We ask at which strain along [001] under uniaxial stress the uniaxial stress of RuOsAs4 (P2/m) reaches -2.893 GPa, within 0.500 GPa. We answer this with PBE calculations in GPAW. Calculations are available only at -1.5, -0.75, +0.75 and +1.5 %.

Our first run uses +0.75 % and returns 2.596 GPa. The current result is too high. It is known that more stretching needs more tensile stress. This points to -1.5 %, which yields -5.495 GPa. We draw a straight line through the last two results. It reaches the target at about -0.78 %. At -0.75 %, the nearest option, we obtain -2.698 GPa. It matches -2.893 GPa within the tolerance. The search ends after three runs.